**Adjusting the share of Al replaced by Ga to reach a target reflectance at 589 nm in Al4C3 (R-3m)**

For Al4C3 (R-3m), a reflectance at 589 nm of 27.84 % is wanted, with a tolerance of 0.30 %. The share of Al replaced by Ga is changed from run to run, and the reflectance at 589 nm is calculated each time with r2SCAN (shifted to the HSE06 gap) in VASP 6.6.1. The choice of settings is limited, since a run can be set up only at 0, 25, 62.5, 87.5 and 100 %.

A value of 25.61 % is found in the first run, which is made at 62.5 %. This value is too low. From a single run it cannot be told in which direction to go, so a second run is made at 25 %. It gives 22.83 %. A straight line through the last two runs reaches the target at about 93 %. The nearest setting available is 87.5 %, where 27.69 % is obtained. The target is therefore met within the tolerance, and the search ends here after three runs.